The volume per atom of Co2Ni2Si3Ge (Pm) as a function of the strain along [001] under uniaxial stress

The question is at which strain along [001] under uniaxial stress the volume per atom of Co2Ni2Si3Ge (Pm) reaches 11.87 Å³, to within 0.01 Å³. Calculations with VASP at the PBEsol level are used to answer it. Calculations are, however, available only at -2, -1, 0, +1 and +2 %, so the answer must be drawn from these settings alone.

A first calculation at 0 % produces 11.92 Å³. Because stretching a crystal usually gives it more volume, a value that is too high indicates which side of the range to explore. The next run, at -2 %, yields 11.86 Å³. The target of 11.87 Å³ is thereby met to within the tolerance, and the search stops here.